### Searching crystals of space group P3m1 for a wanted formation energy

Here the search runs over crystals, not settings: 12 crystals of space group P3m1, each calculated in turn with SevenNet-l3i5 in SevenNet 0.13.0, until one has a formation energy of 0.47 eV/atom within 0.10 eV/atom. Here are the candidates with their known mean atomic mass:

| candidate | mean atomic mass (u) |
|---|---|
| ZrHfTiN3 | 59.93 |
| Ni2AgSn2 | 92.54 |
| Al2In4As3P3 | 69.24 |
| BaTiO3 | 46.64 |
| Ti2Nb3CrN6 | 42.54 |
| Zn5CdO6 | 44.61 |
| Si3GeSn2 | 65.72 |
| HfVCN | 63.86 |
| Al2GaInN4 | 36.82 |
| Ba2SrHfTi2O9 | 52.03 |
| Zn2HgTe2Se | 110.92 |
| TiTaSnC | 89.88 |

Earlier results show a rule for crystals of space group P3m1: if the mean atomic mass is higher, the formation energy is mostly higher too. The choice follows this rule. Candidate one is Si3GeSn2, and its formation energy is 0.13 eV/atom. The result is below the target, so we move to a higher mean atomic mass. The crystal Al2In4As3P3, at 69.24 u, gives −0.31 eV/atom. This is a step in the wrong direction: Al2In4As3P3 breaks the rule of thumb. More than mean atomic mass matters here, and we keep looking. Since the value is too low, the next candidate has a higher mean atomic mass: TiTaSnC with 89.88 u, giving 0.48 eV/atom. That matches 0.47 eV/atom closely enough, and we have found our crystal.